To see where the volume per atom of Si3N4 (I-43d) comes to 9.53 Å³ within 0.01 Å³, I varied the pressure and calculated each case with SevenNet-l3i5 in SevenNet. Runs are possible only at 0, 2, 4, 6 and 8 GPa.

At 0 GPa, the first result was 9.75 Å³.

The last result was too high, and since pressure lowers the volume per atom, 4 GPa was the sensible next setting. That run gave 9.60 Å³.

The last two runs, joined by a straight line, point to about 5.9 GPa. I went with 6 GPa, the closest I could do, which gave 9.53 Å³.

This is close enough to 9.53 Å³, and the search ended with that run.

I have put all of these runs in a table below, in the order they were done.

```
pressure (GPa)	volume per atom (Å³)
0	9.75
4	9.60
6	9.53
```